# The share of Si replaced by Ti at which SiO2 (P3_121) reaches a target maximum zone-centre vibration frequency

The task is to set the share of Si replaced by Ti so that the maximum zone-centre vibration frequency of SiO2 (P3_121) is 953 cm⁻¹, give or take 9 cm⁻¹. We use PBE calculations in VASP. The runs are limited to 0, 33.3, 66.7 and 100 %.

We start at 66.7 %. The result is 1028 cm⁻¹. The result is too high. One run is not enough to show the direction. So we also run at 100 %, which gives 953 cm⁻¹. That is close enough to the target of 953 cm⁻¹. The search stops here.